# WMoTe2S2 (single layer): band gap controlled by biaxial strain in its plane

Which biaxial strain in its plane gives WMoTe2S2 (single layer) a band gap of 0.97 eV, to within 0.02 eV? vdW-DF-cx runs in SIESTA settle this. The crystal structures were relaxed beforehand with r2SCAN. The accessible settings are limited to 0, +1, +2 and +3 %.

Starting at +3 %, the result is 0.80 eV. With the first run at the edge of the range already too low, the remaining candidates all lie on one side. The next is +1 %, with 1.12 eV.

The last two runs give a linear estimate of about +1.9 %. At +2 %, the nearest available setting, the result is 0.97 eV. The target 0.97 eV is met within the tolerance, and the search ends.